Finding the pressure that gives CuBiSeO (P4/nmm) a wanted minimum direct gap

At which pressure does CuBiSeO (P4/nmm) have a minimum direct gap of 0.51 eV, within 0.02 eV? We answer this question with PBEsol calculations in VASP 6.6.1. The calculations are possible at 0, 2.5, 5, 7.5 and 10 GPa and at no other setting.

The first run, at 0 GPa, gives 0.39 eV. I start at one end of the range, and the result falls short. This leaves settings on one side only. With 5 GPa, the value becomes 0.61 eV.

The last two runs suggest, by a straight line, that the target lies at about 2.7 GPa. We therefore run at 2.5 GPa, the closest available choice, and get 0.51 eV. The result falls within the tolerance, so no further run is needed.

The following table summarises each run of this search in the order it takes place.

| pressure (GPa) | minimum direct gap (eV) |
|---|---|
| 0 | 0.39 |
| 5 | 0.61 |
| 2.5 | 0.51 |